Which of the 12 crystals of space group P1 has a formation energy of −1.1202 eV/atom? A result within 0.0700 eV/atom is accepted, and the formation energy is obtained for each candidate separately from PBE calculations in VASP.

The mean atomic mass of each candidate is already known and is listed below.

| candidate | mean atomic mass (u) |
|---|---|
| AlIn4Sb4As | 105 |
| ScAlGa4In2O12 | 39 |
| ZrHfTi2N4O2 | 45 |
| Y2Ga9InN12 | 45 |
| GaBiSb2Se6 | 100 |
| AlGa5Sb2As4 | 77 |
| Y2TaNbO8 | 48 |
| Al5GaSb2As4 | 62 |
| HfTiSi2N4O2 | 37 |
| HfSiGe2N4O2 | 44 |
| Ba2SeS3 | 75 |
| MgZn2HgSe2S2 | 72 |

Earlier results for crystals of space group P1 show that those with a higher mean atomic mass mostly have a higher formation energy. This is used to guide the choice of the next candidate.

A first calculation is made for Al5GaSb2As4, giving −0.3419 eV/atom. A value above the target calls for a crystal with a lower mean atomic mass. The choice falls on HfSiGe2N4O2 (44 u), which yields −1.1668 eV/atom. The crystal sought has thus been found, after two runs.